For GaAlN2 (Cm), the biaxial strain in the (100) plane is adjusted until the in-plane stress comes to −8.0 GPa, within 0.7 GPa. The in-plane stress is calculated with PBEsol in VASP 6.6.1. Runs are available only at -2, -1, +1 and +2 %.

The first run, at +1 %, gives 3.6 GPa. The last result was too high. The next setting was chosen on the side indicated by a known effect. That effect is that more stretching needs more tensile stress. With −2 %, the value is −7.8 GPa. This is within the tolerance of the target, so the search stops.